Using PBE+D3(BJ) in GPAW, I searched for the pressure at which GaInSeS (P-6m2) has a density of 5.510 g/cm³, within 0.030 g/cm³. My runs can be set up at 0, 2, 4 and 6 GPa and nowhere else.

I started at 0 GPa, which gives 4.848 g/cm³.
The current value is too low. From physics, pressure raises the density. The next setting is therefore 2 GPa, and there the value is 5.122 g/cm³.
A straight line through the last two runs reaches the target at about 4.8 GPa. The nearest setting available is 4 GPa, which gives 5.329 g/cm³.
Taking the last two runs and joining them by a straight line gives about 5.7 GPa for the target. Running 6 GPa, the closest available, gives 5.507 g/cm³.
This is within the tolerance, so I ended the search here.